### Tuning the refractive index of MgZn4O5 (Imm2) by varying the share of O replaced by S

Search over share of O replaced by S for MgZn4O5 (Imm2), target refractive index 2.242 within 0.002, using r2SCAN in the unnamed code. Settings other than 0, 40, 60, 80 and 100 % cannot be run.

Beginning at 0 %: 1.994. Too low at the first run, which used the outermost setting. The next run therefore uses 60 % and gives 2.219.

Still short of the target. Continuing to 80 % gives 2.242. This is within tolerance, and the search ends after three runs.